### Volume per atom of TiCu (WC type) as a function of pressure

Calculations with r2SCAN in GPAW are used to locate the pressure at which the volume per atom of TiCu (WC type) equals 13.7 Å³ to within 0.1 Å³. Runs are available only at 0, 1.5, 3 and 4.5 GPa.

The search starts at 3 GPa, where the value is 13.9 Å³. Because pressure lowers the volume per atom, a value that is too high calls for a move toward 4.5 GPa. That run gives 13.7 Å³. This meets the target of 13.7 Å³ within the allowed deviation. No further runs are needed.